This search looked for a crystal among 11 crystals that contain yttrium with a band gap of 3.414 eV, within 0.200 eV. The band gap was computed one candidate at a time, with MS2 in VASP. Before these calculations, all structures had been relaxed with PBE.

The known mean atomic mass of the candidates is listed in the next table.

| candidate | mean atomic mass (u) |
|---|---|
| YRe2SiC (Cmcm) | 100.28 |
| LuYO3 (P6_3/mmc) | 62.37 |
| YAl7N8 (P3m1) | 24.36 |
| Y4MgScFe2 (R-3m) | 67.07 |
| LuY3N4 (Pm-3m) | 62.21 |
| YScO3 (Pnma) | 36.37 |
| YTaSiGeO8 (I-4m2) | 41.55 |
| YAl2 (cubic Laves) | 47.62 |
| YN (rock salt) | 51.46 |
| YScO3 (P3m1) | 36.37 |
| CsYHf2O6 (P4/mmm) | 67.48 |

Since earlier results for crystals that contain yttrium mostly paired a higher mean atomic mass with a smaller band gap, this was used to decide which candidate to try.

I started with YScO3 (Pnma), which gave 4.968 eV.

This was too high, so a crystal with a higher mean atomic mass was chosen next: YAl2, whose mean atomic mass was 47.62 u. It gave 0.000 eV.

A linear estimate based on the last two results gave a mean atomic mass of about 39.89 u. The closest remaining candidate, YTaSiGeO8 at 41.55 u, gave 3.525 eV.

Since this was close enough to 3.414 eV, this crystal was the one looked for and the search ended after three runs.